For ZnTe (zinc blende), the question was at which biaxial strain in the (001) plane its band gap would equal 0.99 eV, within 0.01 eV. It was answered with PBEsol calculations run in Quantum ESPRESSO 7.5. Only -1.5, 0, +1.5 and +3 % were available as settings for the runs.

The search began at 0 %, which gave 1.27 eV. Since the result was too high and a single run did not show the direction, -1.5 % was tried next. The value there was 1.28 eV.

Since the value had moved away from the target, the next setting was +1.5 %, in the other direction. It gave 1.13 eV. A linear estimate from the last two runs put the target at about +4.3 %, so the next run was at +3 %, the closest setting available. It gave 0.99 eV. That value was close enough to 0.99 eV, and the search stopped there, having taken four runs.